Screening of crystals that contain phosphorus for a target estimated Vickers hardness

PET-MAD-S 1.6 calculations in UPET 0.3.1 are used to identify, among 10 crystals that contain phosphorus, a crystal whose estimated Vickers hardness equals 3.73 GPa within 0.20 GPa. One candidate is calculated at a time. For each candidate, the bulk modulus obtained in earlier calculations is summarised in the table below.

| candidate | bulk modulus (GPa) |
|---|---|
| AlIn3SbAsP2 (Ima2) | 58.51 |
| GaIn5SbP5 (P3m1) | 61.58 |
| Al3B2AsP4 (R3m) | 93.75 |
| AlGa3PN3 (Cm) | 151.86 |
| InBP2 (R3m) | 88.24 |
| Al3B3Sb5P (P3m1) | 72.50 |
| InBP2 (P3m1) | 89.41 |
| Ga4InP5 (Cm) | 75.03 |
| Ga3In2Sb4P (R3m) | 47.42 |
| AlIn4BAs5P (Cm) | 65.38 |

Candidates are selected on the basis that, for crystals that contain phosphorus, earlier results mostly link a higher bulk modulus with a higher estimated Vickers hardness. For AlGa3PN3, chosen as the starting candidate, the estimated Vickers hardness is found to be 12.70 GPa. A lower bulk modulus is sought next because the value is too high, and AlIn3SbAsP2, with a bulk modulus of 58.51 GPa, gives 4.15 GPa. The target is estimated at a bulk modulus of about 53.92 GPa by a straight line through the last two points, and Ga3In2Sb4P, with 47.42 GPa, is the closest remaining choice. It gives 3.82 GPa. The target of 3.73 GPa is thus met by this crystal, and no further candidates were examined.